Which of 14 crystals that contain fluorine has a minimum direct gap of 6.72 eV, within 0.30 eV? Calculations with HSE06@PBE in GPAW 26.7.0 are run for one candidate at a time. Before these calculations, all structures had been relaxed with r2SCAN.

The table below lists the candidates together with their mean atomic mass, which is already known.

| candidate | structure | mean atomic mass (u) |
|---|---|---|
| K2PbF6 | Fm-3m | 44.38 |
| MgAl2N2F2 | F-43m | 20.61 |
| Rb2NaAlF6 | Fm-3m | 33.49 |
| Li3InF6 | Fm-3m | 24.96 |
| BaCdAsF | P4/nmm | 85.92 |
| CsPbF3 | R3c | 79.42 |
| KClF4 | I4/mcm | 25.09 |
| AlF3 | R-3c | 20.99 |
| KCdF3 | cubic perovskite | 41.70 |
| RbAlF4 | P4/mmm | 31.41 |
| InF3 | ReO3 type | 42.95 |
| Sr2OF2 | Cmmm | 45.85 |
| CaPbF6 | Fm-3m | 45.16 |
| CsRbPdBr5F | Imm2 | 82.59 |

In crystals that contain fluorine, the minimum direct gap and the mean atomic mass have mostly varied in opposite directions in earlier results. The search relies on this tendency when choosing candidates.

First, RbAlF4 is examined. Its minimum direct gap is 9.82 eV. The target lies below this value. The next crystal should have a higher mean atomic mass, and CaPbF6, at 45.16 u, is chosen. Its result is 6.00 eV. A linear estimate based on the two most recent results suggests a mean atomic mass of about 42.57 u. The nearest remaining crystal is InF3, whose mean atomic mass is 42.95 u. It gives 6.81 eV. This is the crystal that was looked for. No further candidate needs to be examined.